### Finding the biaxial strain in the (001) plane that gives In4P3N (P-43m) a chosen mean nearest-neighbour distance

This section describes a search for the biaxial strain in the (001) plane that brings the mean nearest-neighbour distance of In4P3N (P-43m) to 2.424 Å, within a tolerance of 0.001 Å. All runs used GFN1-xTB in tblite 0.8.0. Only the settings -1.6, -0.8, 0, +0.8 and +1.6 % are accessible in these calculations.

At 0 %, the first calculation yields 2.418 Å.

Our value is too low. We know that stretching a crystal usually moves its atoms apart, so the next setting to try is +0.8 %, and it yields 2.424 Å. This is within the tolerance of the target, and the search ends here.